## The pressure at which Pt2Si (I4/mmm) attains a prescribed product of resistivity and mean free path

At which pressure does Pt2Si (I4/mmm) reach a product of resistivity and mean free path of 11.024 ×10⁻¹⁶ Ω m², within 0.020 ×10⁻¹⁶ Ω m²? This is answered with r2SCAN calculations in the unnamed plane-wave code. Only the settings 0, 2, 4, 6 and 8 GPa are available for calculation.

The search starts at 8 GPa, which gives 10.669 ×10⁻¹⁶ Ω m². A value that is too low at the end of the range leaves only one direction open. This was the case for the first run. The next run used 4 GPa. The calculation gave 10.841 ×10⁻¹⁶ Ω m².

The last two runs, joined by a straight line, point to about −0.3 GPa. The closest available setting, 0 GPa, gives 11.012 ×10⁻¹⁶ Ω m². The target is met within the tolerance. The search ends with this run.

The table below lists all runs described above in the order in which they were made.

\begin{tabular}{lr}
\hline
pressure (GPa) & resistivity × mean free path (×10⁻¹⁶ Ω m²) \\
\hline
8 & 10.669 \\
4 & 10.841 \\
0 & 11.012 \\
\hline
\end{tabular}